Target maximum gap near the Fermi level among iodine-doped crystals that contain tellurium

Here I try to find, out of 11 iodine-doped crystals that contain tellurium, one whose maximum gap near the Fermi level is 0.33 eV within 0.03 eV. Each candidate is calculated separately with PBEsol in GPAW 26.7.0. From earlier calculations, I already have the distance to the site's neighbours for every candidate:

| candidate | crystal structure | defect | mean distance to neighbours (Å) |
|---|---|---|---|
| BiSbTeSe2 | – | I-doped, sheet, cell of 20 atoms | 3.20 |
| Ge2SnTe2Se | P3m1 | I-doped, cell of 24 atoms | 3.04 |
| GeTe | R3m | I-doped, cell of 32 atoms | 3.08 |
| Al4Te2SeS | – | I-doped, sheet, cell of 32 atoms | 2.89 |
| BiSb3Te6 | – | I-doped, sheet, cell of 20 atoms | 3.24 |
| Cd4TeSeS2 | I-42m | I-doped, cell of 32 atoms | 2.98 |
| Zn2TeSe | P3m1 | I-doped, cell of 36 atoms | 2.81 |
| Ba2GeTe2Se2 | P2_1/m | I-doped, cell of 28 atoms | 3.05 |
| Ga7Te10 | R32 | I-doped, cell of 34 atoms | 2.88 |
| Ge2TeSe | R3m | I-doped, cell of 32 atoms | 3.08 |
| AlGaTeS2 | Imm2 | I-doped, cell of 30 atoms | 2.66 |

For iodine-doped crystals that contain tellurium, a larger distance to the site's neighbours has mostly gone with a smaller maximum gap near the Fermi level in earlier results, and this guided my choice.

My first calculation is for I-doped Cd4TeSeS2 and gives 0.52 eV.

To bring the value down, I pick I-doped GeTe, with a larger distance to the site's neighbours (3.08 Å), and get 0.35 eV.

So this crystal is the one I was looking for, found after two runs.